BiSbTeSe2 (P2/m): finding the share of Se replaced by P that gives a chosen lattice parameter c

I looked for the share of Se replaced by P at which BiSbTeSe2 (P2/m) has a lattice parameter c of 9.532 Å, allowing 0.008 Å either way, and used PET-OMAD-S+D3(BJ) in UPET for every run. The settings are limited to 0, 6.25, 12.5 and 25 %, so any run has to use one of them.

The first run, at 25 %, gave 9.452 Å. The first run, made at the limit of the available settings, produced a value that was too low. All remaining candidates therefore lay on one side of it, and of these I took 6.25 %, which gave 9.572 Å.

Following a straight line through the last two runs leads to about 12.5 %. The nearest available setting, 12.5 %, gave 9.528 Å. Since this lies within the tolerance, no further runs were needed. The search took three runs in total.